### Picking a candidate from films with (001) faces that contain oxygen with a given electron affinity

To find which of 10 films with (001) faces that contain oxygen has an electron affinity of 1.1 eV within 0.1 eV, I calculated the electron affinity for one candidate at a time with HSE06@PBE in GPAW. Before these calculations, the structures had been relaxed with a different method, PBEsol. From earlier calculations we already know the band gap of each candidate:

```
candidate      crystal structure                    film  band gap (eV)
Si3GeO8(001)                Immm                   9.1 Å          4.094
NaClO3(001)               P2_1/m                  12.4 Å          6.761
Ta2ZnO6(001)                  C2                  17.5 Å          5.632
ZnO(001)               rock salt                  12.8 Å          2.553
CsSbO2(001)                 C2/c                   7.1 Å          3.568
LiInO2(001)             I4_1/amd                   9.3 Å          2.305
ZrHfO4(001)                    –   8 Å, O at the surface          5.136
Ba2SnO4(001)              I4/mmm                  13.3 Å          3.940
TaNO(001)                   C2/m                  12.8 Å          2.911
Si5Se2O8(001)                  –  9 Å, Se at the surface          3.532
```

What helps in picking candidates is that, for films with (001) faces that contain oxygen, earlier results mostly pair a larger band gap with a smaller electron affinity.

The first candidate is Si3GeO8(001), and its electron affinity comes out at 4.7 eV. That is too high, so the next candidate should have a larger band gap: NaClO3(001), with 6.761 eV. It gives 1.1 eV. So this crystal is the one, found after two runs.